This entry records the search for the pressure at which the lattice parameter b of SiGeSn2Se8 (P-1) reaches 6.35 Å, within 0.01 Å. Each run is a PBEsol calculation performed in VASP 6.6.1. Calculations are available only at the following settings: 0, 1, 2 and 4 GPa.

A first calculation at 0 GPa returns 6.48 Å. So far the result is too high. It is known that pressure usually shortens the lattice parameters. The search therefore moves to 2 GPa, which yields 6.35 Å. This lies within the tolerance around the target of 6.35 Å, and the search ends after two runs.